Target: an ionisation energy of 8.243 eV, give or take 0.100 eV. Candidates: 12 films with (001) faces. Method: HSE06 in the unnamed code, one crystal per run. Before these calculations, the structures had been relaxed with PBEsol. Known band gaps of the candidates, from earlier calculations:

| candidate | crystal structure | film | band gap (eV) |
|---|---|---|---|
| La5Bi5S2O18(001) | – | 10 Å, S at the surface | 1.25 |
| Rh4As3PTe4(001) | – | 12 Å, P at the surface | 0.51 |
| GdNbO4(001) | I4_1/a | 8.3 Å | 5.25 |
| Si(001) | Cmcm | 6.3 Å, H-capped | 1.36 |
| Rh4BiAs3Te4(001) | – | 12 Å, Bi at the surface | 0.46 |
| Rh4SbAs3Te4(001) | – | 12 Å, Sb at the surface | 0.63 |
| ZrTiO4(001) | P2/c | 10.2 Å | 3.89 |
| Ba2CuP2S2O6(001) | – | 13 Å, S at the surface | 1.35 |
| BaTiS4(001) | C2/c | 11.1 Å | 2.15 |
| Sr10N5Cl2F3(001) | – | 13 Å, Cl at the surface | 2.20 |
| LuGaO3(001) | C2/m | 11.9 Å | 3.23 |
| Ba2CuP2O8(001) | – | 13 Å, O at the surface | 3.67 |

For films with (001) faces, earlier results point one way: a larger band gap mostly comes with a higher ionisation energy. The choice of candidate follows this.

1. We start with ZrTiO4(001), which gives 7.061 eV.
2. The value falls short. A larger band gap should help, so GdNbO4(001), at 5.25 eV. It gives 8.190 eV.

This is the crystal that was sought, with a value matching 8.243 eV.